### Matching the band gap of Mg3ZnO4 (C2/m) to a goal through the biaxial strain in the (001) plane

The question here is at which biaxial strain in the (001) plane the band gap of Mg3ZnO4 (C2/m) reaches 3.389 eV, within 0.020 eV. We answer it with vdW-DF-C09 calculations in SIESTA 5.4.2. The available settings are limited to -3.6, -2.4, -1.2 and 0 %.

At 0 %, the first calculation yields 3.214 eV. The value from the first run, made at one end of the range of settings, is too low. The remaining candidates all lie on one side of it. Taking −2.4 % next, we get 3.499 eV. The last two runs, joined by a straight line, put the target at roughly −1.5 %. At −1.2 %, the closest setting to that, the result is 3.381 eV. The result falls within the tolerance, so the search is finished after three runs.